Which pressure puts the minimum direct gap of AlN (wurtzite) at 4.24 eV, allowing 0.01 eV either way? Runs with PBEsol in VASP 6.6.1 provide the answer. Runs were possible at a fixed set of values, namely 0, 1.5, 3, 4.5 and 6 GPa.

The first run, at 0 GPa, gives 4.11 eV. The first result, from an end of the range, was too low. All remaining settings lie on one side of it. The next choice is 3 GPa. That run returns 4.23 eV. This meets the target closely enough, and the search ends.